**Cs2AgBiBr6 (Fm-3m): band gap against share of Br replaced by I**

Exercise: at which share of Br replaced by I does the band gap of Cs2AgBiBr6 (Fm-3m) reach 0.99 eV, within 0.02 eV? We answer this with PBE calculations in GPAW. All structures had been relaxed with PBEsol before these calculations were made. Consider only 0, 16.7, 66.7, 83.3 and 100 %, since runs at any other setting are not possible here.

A first calculation at 66.7 % gives 0.77 eV. The first value lies below the target. A second run at 16.7 % is needed to find the direction, and it yields 1.00 eV. The result is within the tolerance of the target value, so no further run is needed. The search took two runs.